Among 9 elemental crystals, the aim is an elastic constant C12 of 78.67 GPa within 6.00 GPa. Candidates are calculated one after another with PET-MAD-S 1.6 in UPET.

The table below lists the volume per atom of each candidate, taken from earlier calculations.

```
candidate    volume per atom (Å³)
Li (bcc)                    21.36
Ta (bcc)                    18.13
Nb (P6/mmm)                 18.47
K (bcc)                     75.39
Cs (bcc)                   117.58
Rh (fcc)                    13.75
Th (fcc)                    30.70
Sc (fcc)                    25.38
Hf (hcp)                    22.52
```

In earlier results for elemental crystals, those with a larger volume per atom were mostly the ones with a lower elastic constant C12. This is used to pick the next candidate. For K, the first candidate, the result is 3.18 GPa. This is too low, so a crystal with a smaller volume per atom comes next: Th, whose volume per atom is 30.70 Å³. It gives 77.59 GPa. The target of 78.67 GPa is met within the tolerance by this crystal, and no further candidates are needed.